**Finding the strain along [001] under uniaxial stress at which Si2GeN4 (Pm) reaches a given effective electron mass**

The problem is to find the strain along [001] under uniaxial stress at which the effective electron mass of Si2GeN4 (Pm) reaches 0.86 mₑ, within 0.01 mₑ. Calculations with GFN1-xTB in tblite are used to answer it. Only the settings -3, -2, -1 and 0 % may be used for runs. Intermediate values are not accessible.

A first calculation at 0 % gives a value of 0.89 mₑ.

The first run was made at the extreme setting, and the value obtained is too high. Only settings on one side remain, so -1 % is taken next. It gives 0.86 mₑ. This value is close enough to 0.86 mₑ, and the search is complete after two runs.